The question here is at which biaxial strain in the (001) plane the density of states near the Fermi level of CrFeCl4 (Cm) reaches 0.558 states/eV per atom, within 0.008 states/eV per atom. We answer it with rev-vdW-DF2 calculations in VASP. The available settings are limited to -2.4, -1.2, 0, +1.2 and +2.4 %.

The first calculation is done at 0 %. It comes out at 0.597 states/eV per atom. Too high so far. To see which way the value moves, we make a second run at -2.4 %, which gives 0.524 states/eV per atom. The last two runs, joined by a straight line, put the target at roughly -1.3 %. At -1.2 %, the closest setting to that, the result is 0.558 states/eV per atom. The result falls within the tolerance, so the search is finished after three runs.